Crystals that contain silver: screening for a given minimum direct gap

Goal: find which of 11 crystals that contain silver comes to a minimum direct gap of 2.68 eV, within 0.09 eV. I ran PBE+D3(BJ) in GPAW 26.7.0, one candidate after another. The crystal structures were relaxed with r2SCAN before these calculations. Known mean atomic mass of the candidates:

| candidate | mean atomic mass (u) |
|---|---|
| Cu3AgCl4 (P-43m) | 55.04 |
| LiAgCl2 (R-3m) | 46.43 |
| Cu3AgI4 (P-43m) | 100.76 |
| Ag3SnP7 (P2_1/m) | 59.92 |
| KInAg2F6 (Fm-3m) | 48.36 |
| KAgBr2 (P-3m1) | 76.69 |
| Ag3PbP7 (P2_1/m) | 67.97 |
| GaAgTe2 (I-42d) | 108.20 |
| Ag3PS4 (Pmn2_1) | 60.35 |
| AgGaS2 (I-42d) | 60.43 |
| Cu3AgBr4 (P-43m) | 77.27 |

Earlier results for crystals that contain silver show that those with a higher mean atomic mass mostly have a smaller minimum direct gap. I used this to guide the choice.

For Ag3SnP7, the first one I calculated, the minimum direct gap is 0.66 eV. Since the result is below the target, I picked KInAg2F6, with a lower mean atomic mass of 48.36 u. Its result is 2.66 eV. This crystal is the match, and the search is finished after two runs.